For Si (diamond), the share of Si replaced by Ge is varied until the calculated Poisson's ratio equals 0.2157 within 0.0010. All runs use LDA in CP2K. Only the following settings can be evaluated: 0, 25, 50, 75 and 100 %.

The starting point is 100 %. The result there is 0.1963. With the first run at the limit of the range giving too low a value, the remaining settings all lie on one side of it. Of these, 50 % is taken next. The result is 0.2069. The linear estimate based on the last two runs is approximately 8 %. The closest setting that can be used is 0 %, and it yields 0.2225. Using a linear estimate from the last two runs, the target lies at about 22 %. The nearest available setting, 25 %, gives 0.2157. This is within the tolerance of the target, and the search ends.